**Biaxial strain in the (0001) plane and the maximum zone-centre phonon frequency without LO shift of PtS2 (CdI2 type)**

For PtS2 (CdI2 type), which biaxial strain in the (0001) plane gives a maximum zone-centre phonon frequency without LO shift of 329.50 cm⁻¹, within 0.70 cm⁻¹? Each run is a PBE+D3(BJ) calculation in VASP 6.6.1. Runs can be made only at -1, 0, +1 and +2 %. Settings in between cannot be run.

First run: 0 %, giving 333.69 cm⁻¹. This is too high. One run does not show the direction. A second run at -1 % gives 337.37 cm⁻¹. A straight line through the last two runs reaches the target at about +1.1 %. The nearest available setting is +1 %. It gives 329.45 cm⁻¹. At +1 % the value is 329.45 cm⁻¹. The target is met after three runs.